**Selecting from crystals of three elements by elastic constant C11**

Question: which of 9 crystals of three elements has an elastic constant C11 of 251 GPa, within 10 GPa? The elastic constant C11 is calculated one candidate at a time with SevenNet-0+D3(BJ) in SevenNet 0.13.0. From earlier calculations, the mean nearest-neighbour distance of each candidate is known:

| candidate | structure | mean nearest-neighbour distance (Å) |
|---|---|---|
| MgCdTe2 | R3m | 2.7815 |
| LuIn3O6 | R3 | 2.1487 |
| ZrSi5N8 | F-43m | 1.8634 |
| Zr2N2O | I4/mmm | 2.0544 |
| NaNbO3 | R3c | 2.0036 |
| GaInS2 | P6_3mc | 2.4397 |
| Bi5SbSe6 | P3m1 | 2.9145 |
| Sc4Zr3O12 | R-3 | 2.0705 |
| GaInSe2 | P-6m2 | 2.5592 |

In earlier results for crystals of three elements, mean nearest-neighbour distance and elastic constant C11 mostly move in opposite directions: a larger mean nearest-neighbour distance goes with a lower elastic constant C11. The next candidate is chosen on that basis.

Sc4Zr3O12 is calculated first and gives 313 GPa. To bring the value down, LuIn3O6 is chosen for its larger mean nearest-neighbour distance (2.1487 Å). Result: 254 GPa. The result is close enough to 251 GPa, and the search ends with this crystal.